For WMoSe4 (P-6m2), we look for the share of Se replaced by S that gives a lattice parameter a of 3.2180 Å within 0.0070 Å. Each run is a calculation with r2SCAN+D3(BJ) in the unnamed plane-wave code. Only the settings 0, 25, 50, 75 and 100 % can be used in the calculations.

Starting at 25 %, the value comes out as 3.2659 Å. This lies above the target. A second run at 75 % is needed to establish the direction, and it gives 3.1985 Å. The last two runs suggest, by a linear estimate, a setting of about 61 %. The closest one available is 50 %, and it yields 3.2321 Å. No available setting meets the tolerance. The target of 3.2180 Å falls between the results for the neighbouring settings 50 % and 75 %, and the closest result is that of 50 %, namely 3.2321 Å. Linear interpolation between the two places the target at about 60 %.

For reference, the following table summarises every run in the sequence in which it was performed.

```
share replaced (%)   a (Å)
25                  3.2659
75                  3.1985
50                  3.2321
```